Goal: find the share of Zr replaced by Nb that gives ZrB2 (P6/mmm) a density of states near the Fermi level of 0.279 states/eV per atom, to within 0.010 states/eV per atom. Method: PBE in Quantum ESPRESSO. The available settings are 0, 33.3, 66.7 and 100 %. No other values can be run.

The first run is at 33.3 %. It gives 0.203 states/eV per atom. This is too low. One run does not show which way to go. So a second run is made at 0 %. It gives 0.102 states/eV per atom. From the last two runs, a linear estimate gives about 58 %. The closest setting we can use is 66.7 %. This gives 0.283 states/eV per atom. The tolerance is met, and no further run is needed.

For reference, the full list of runs follows. They are in the order they were done.

```json
[
  {"share replaced (%)": 33.3, "DOS within 0.4 eV of the Fermi level (states/eV per atom)": 0.203},
  {"share replaced (%)": 0, "DOS within 0.4 eV of the Fermi level (states/eV per atom)": 0.102},
  {"share replaced (%)": 66.7, "DOS within 0.4 eV of the Fermi level (states/eV per atom)": 0.283}
]
```